# Exercise: adjusting the strain along [0001] under uniaxial stress to set the transverse strain of CdSe (wurtzite)

At what strain along [0001] under uniaxial stress does the transverse strain of CdSe (wurtzite) reach -0.745 %, to within 0.090 %? We answer this with calculations using bond-order in LAMMPS 22 Jul 2025. The runs are restricted to -3, -1.5, +1.5 and +3 %, and no other settings can be used.

A first run at +1.5 % yields -0.429 %. Our value is too high. It is known that a crystal that is stretched in one direction usually shrinks across it, so the search continues with +3 %. This gives -0.805 %. That is within the tolerance, so the search finishes after two runs. If we interpolate between the runs, exactly -0.745 % corresponds to about +2.76 %.